Which biaxial strain in the (001) plane brings the density of YN (rock salt) to 5.933 g/cm³, within 0.010 g/cm³? Calculations with r2SCAN, done in VASP, settle this. Only the settings -1.6, -0.8, 0, +0.8 and +1.6 % can be computed.

Run 1 is at +0.8 %. It gives 5.755 g/cm³. Result so far: too low. From physics, stretching a crystal usually lowers its density. The search therefore continues with -0.8 %, which gives 5.893 g/cm³. The last two runs define a straight line. It meets the target near -1.26 %. The closest setting is -1.6 %, which gives 5.963 g/cm³. No setting meets the tolerance. The neighbouring settings -1.6 % and -0.8 % give results on either side of 5.933 g/cm³. Neither is close enough. The closest is -1.6 %, with 5.963 g/cm³. A straight line between the two results reaches 5.933 g/cm³ at about -1.26 %.